Which biaxial strain in the (001) plane brings the density of Sr2TiNbO6 (P4/mmm) to 5.225 g/cm³? We accept results within 0.008 g/cm³. Each run is done with UPET 0.3.1 at the PET-OMat-S level. Runs can be done at -1, -0.5, 0, +0.5 and +1 % and nowhere else. Any answer has to come from one of these settings.

We start at 0 %. The result is 5.259 g/cm³. So far the result is too high. From physics, stretching a crystal usually lowers its density. The next setting is chosen on the side this points to. +1 % gives 5.185 g/cm³. Drawing a straight line through the last two results gives about +0.46 %. The next run is at +0.5 %, the nearest option. The result is 5.223 g/cm³. The result falls within the tolerance. The search is done, with three runs in total.